Matching a target minimum direct gap within a set of films that contain antimony

Which of 10 films that contain antimony has a minimum direct gap of 1.33 eV, within 0.03 eV? We calculate the minimum direct gap with PBEsol in SIESTA 5.4.2, one candidate at a time. We already know the mean nearest-neighbour distance of every candidate from earlier calculations. Here they are.

| candidate | crystal structure | film | mean nearest-neighbour distance (Å) |
|---|---|---|---|
| GaInSb2(11-20) | P3m1 | 4.5 Å | 2.67 |
| In2SbP(11-20) | R3m | 8.9 Å | 2.62 |
| K2Sn2SbAs(10-10) | – | 7 Å, Sb at the surface | 2.92 |
| CdSb(001) | Pbca | 8.7 Å | 2.80 |
| GaInSbAs(11-20) | R3m | 8.8 Å | 2.59 |
| AlInSbN(11-20) | P3m1 | 3.9 Å | 2.08 |
| SrCuSb(11-20) | P6_3/mmc | 8.9 Å | 2.76 |
| CaZn2SbAs(11-20) | P3m1 | 4.3 Å | 2.61 |
| GaInBiSb(11-20) | R3m | 4.5 Å | 2.72 |
| Ga2SbAs(11-20) | R3m | 4.2 Å | 2.48 |

For films that contain antimony, a larger mean nearest-neighbour distance mostly means a smaller minimum direct gap. We use this to choose the next candidate.

For GaInBiSb(11-20), the first candidate, the minimum direct gap is 1.27 eV. Below the target. Next candidate: GaInSb2(11-20), with a smaller mean nearest-neighbour distance of 2.67 Å. Result: 1.33 eV. So the search ends with this crystal, close enough to 1.33 eV.